### Target maximum zone-centre phonon frequency without LO shift for WO3 (P4/nmm) and the biaxial strain in the (001) plane that yields it

Question: at which biaxial strain in the (001) plane does the maximum zone-centre phonon frequency without LO shift of WO3 (P4/nmm) reach 1077 cm⁻¹, within 7 cm⁻¹? Calculations with r2SCAN in VASP answer it. Runs are available only at -3, -2, -1 and 0 %.

The first run is at 0 %. It gives 1056 cm⁻¹. Since the first value was too low and came from an end setting, the search can only move one way. It moves to -2 %, which gives 1120 cm⁻¹. The last two runs, joined by a straight line, point to about -0.7 %. The closest available setting is -1 %, which gives 1090 cm⁻¹. Neither -1 % nor 0 % gives a result within the tolerance, though 1077 cm⁻¹ lies between the two. The best available is -1 %, which gives 1090 cm⁻¹. Interpolating linearly gives about -0.6 % for the target.